I looked for the biaxial strain in the (100) plane at which GaInAsN (Pmm2) has a density of 5.986 g/cm³, allowing 0.008 g/cm³ either way, and used PET-OMat-S in UPET for every run. The settings are limited to -3, -2, -1 and 0 %, so any run has to use one of them.

The first run, at 0 %, gave 5.832 g/cm³.
The value so far is too low. Since stretching a crystal usually lowers its density, I moved to −1 %, which gave 5.873 g/cm³.
Drawing a straight line through the last two results, I expected the target near −3.8 %. The closest setting I could use was −3 %, which gave 5.982 g/cm³.
Since this lies within the tolerance, no further runs were needed. The search took three runs in total.